We searched for the strain along [010] under uniaxial stress that gave AlGa2As3 (Imm2) a transverse strain of -0.34 %, within 0.04 %. The calculations used PET-OMat-S in UPET. We could run the calculations at -1.6, -0.8, +0.8 and +1.6 % and at no other settings.

At +0.8 %, the first run gave -0.18 %.

So far the result was too high. It is known that a crystal that is stretched in one direction usually shrinks across it. That pointed to +1.6 % as the next setting. The run gave -0.37 %. The result was close enough to the target of -0.34 %. The search ended after two runs.